# The mean nearest-neighbour distance across crystals of four elements: looking for a given value

Which of 8 crystals of four elements has a mean nearest-neighbour distance of 2.17 Å, within 0.02 Å? To find out, I calculated the mean nearest-neighbour distance for one candidate at a time. I used SevenNet-l3i5 in SevenNet. The table below shows the known mean atomic mass of each candidate.

<table>
<tr><th>candidate</th><th>structure</th><th>mean atomic mass (u)</th></tr>
<tr><td>RbBaFe4As4</td><td>Cmmm</td><td>75</td></tr>
<tr><td>Mg2HfGeO6</td><td>R3</td><td>40</td></tr>
<tr><td>Zn2GaInO5</td><td>P6_3/mmc</td><td>44</td></tr>
<tr><td>Mg2HfSiAs4</td><td>I-4</td><td>69</td></tr>
<tr><td>AlIn2SbAs2</td><td>Imm2</td><td>88</td></tr>
<tr><td>CsLuTi2O6</td><td>Amm2</td><td>50</td></tr>
<tr><td>ScTaPb2S6</td><td>C2/m</td><td>83</td></tr>
<tr><td>HfTi2Cr2N5</td><td>R3m</td><td>45</td></tr>
</table>

The choice of candidate follows earlier results. For crystals of four elements, the mean atomic mass and the mean nearest-neighbour distance mostly rise together. I started with AlIn2SbAs2. The calculation gives 2.64 Å. This is too high. The next choice is CsLuTi2O6, which has a lower mean atomic mass of 50 u. Its result is 2.00 Å. This result is too low. So the next candidate should have a higher mean atomic mass. I chose Mg2HfSiAs4, with a mean atomic mass of 69 u. It gives 2.48 Å. After three runs, no matching crystal was found. The search rule and the earlier results set the expected mean atomic mass between 50 u and 69 u. However, no untried candidate has a mean atomic mass in this interval. The nearest result belongs to CsLuTi2O6, with a value of 2.00 Å.